## Crystals that contain aluminium: screening for a target band gap

The task is to find which of 10 crystals that contain aluminium has a band gap of 2.028 eV, within 0.100 eV. The band gap is calculated for one candidate at a time with HSE06@PBE in GPAW. The structures used here are those obtained from a relaxation with PBE. The mean atomic mass is already known for every candidate and is listed below.

```
candidate             mean atomic mass (u)
CdAl2O4 (spinel)                      32.9
Al5GaIn2O12 (P1)                      31.3
Zn4AlInO7 (P6_3/mmc)                  39.6
AlGaBP3 (Pm)                          33.4
ZnAl2S4 (spinel)                      35.4
KHf2AlS5O (Amm2)                      59.9
RbHf2AlS4O2 (Cmmm)                    63.0
Al3In3AsP5 (Cm)                       54.6
AlGa2InO6 (P-3m1)                     37.7
Al2Ga5InAs8 (Cm)                      69.8
```

Previous results for crystals that contain aluminium point to an opposing tendency, namely that a higher mean atomic mass mostly accompanies a smaller band gap. This informs the choice.

1. For AlGa2InO6, the first candidate, the calculation gave 3.484 eV.
2. The result exceeds the target. The next candidate is therefore Al3In3AsP5, whose mean atomic mass is higher at 54.6 u. Its result was 1.965 eV.

The result matches the target of 2.028 eV, so this is the crystal that was looked for. The search took two runs.